For Ta3VS10 (Pmm2), the aim is to find the pressure at which the lattice parameter c comes to 7.48 Å within 0.01 Å. Calculations with optB88-vdW, carried out in CP2K 2026.2, settle the matter. Runs are possible at no settings other than 0, 1, 2, 3 and 4 GPa, so the question can be answered only to within the spacing of this set.

Starting at 2 GPa, one obtains 7.51 Å.

It is known that pressure usually shortens the lattice parameters. With the current value too high, this fixes the side on which the search must continue, and the run with 4 GPa returned 7.46 Å.

A straight line through the last two runs reaches the target at about 3.2 GPa. The nearest available setting is 3 GPa, which gives 7.48 Å.

The result falls within the tolerance of the target, and the search is complete after three runs.